At what biaxial strain in the (0001) plane does the density of Nb2V3Mo (R-3m) reach 7.865 g/cm³, to within 0.010 g/cm³? This question is addressed here by calculations with r2SCAN+SOC in the unnamed code. The set of settings at which calculations were possible is limited to -3, -2, -1 and 0 %.

The search begins at 0 %, where the value obtained is 7.712 g/cm³. The search has so far produced a value that is too low. As stretching a crystal usually lowers its density, the next run is made at -2 %, which returns 7.862 g/cm³. With this result inside the tolerance, the search is complete after two runs.